# Search among crystals that contain aluminium for a target minimum direct gap

Which of 12 crystals that contain aluminium has a minimum direct gap of 1.8 eV, within 0.1 eV? The minimum direct gap is calculated with G0W0@PBE in VASP 6.6.1, one candidate at a time. Structures were relaxed beforehand with PBEsol.

The mean atomic mass of each candidate is already known:

```
candidate	structure	mean atomic mass (u)
Al4TeSeS2	Pm	47.33
LaAlO3	Imma	42.78
AlB2As3	I-4m2	45.56
Al2InN3	P-3m1	35.13
Ba2TaAlO6	P4/mmm	57.86
YAlAsP	R3m	55.45
AlGa2InO6	P-3m1	37.72
Al2Se3	R3	58.18
GaAl3N4	Pm	25.84
AlBSbAs	R3m	58.62
AlBSbP	P3m1	47.63
Sc2AlN3	Immm	26.49
```

For crystals that contain aluminium, earlier results link a higher mean atomic mass to a smaller minimum direct gap in most cases. The choice follows this rule.

1. Starting with YAlAsP gives a minimum direct gap of 2.4 eV.
2. Too high. Next is a crystal with a higher mean atomic mass: AlBSbAs, at 58.62 u. It gives 1.8 eV.

The result is within the tolerance. This crystal is the one sought, found after two runs.